Worked exercise: searching crystals with the zinc-blende structure for a given formation energy

The task is to find, among 9 crystals with the zinc-blende structure, one whose formation energy is -0.774 eV/atom to within 0.070 eV/atom. Each candidate is calculated in turn with TPSS in VASP.

The mean atomic mass is already known for every candidate, as listed below.

```
candidate  mean atomic mass (u)
AlSb                       74.4
BiSb                      165.4
InAs                       94.9
VN                         32.5
TaN                        97.5
InN                        64.4
SiC                        20.0
ScN                        29.5
BeO                        12.5
```

We can be guided by a trend seen before in crystals with the zinc-blende structure: those with a higher mean atomic mass mostly have a higher formation energy.

We start with ScN. The calculation gives -1.647 eV/atom. Too low. We therefore choose AlSb, whose mean atomic mass is higher (74.4 u), and find -0.129 eV/atom. Drawing a straight line through the last two points, we expect the target near a mean atomic mass of 55.3 u. The closest remaining candidate is InN, at 64.4 u, which yields 0.105 eV/atom. For InN the result moved the wrong way. The mean atomic mass is a useful guide but not a complete one, so we continue. Since the value is too high, we look for a lower mean atomic mass. VN, at 32.5 u, gives -0.805 eV/atom. We have found the crystal we were looking for, which ends the search.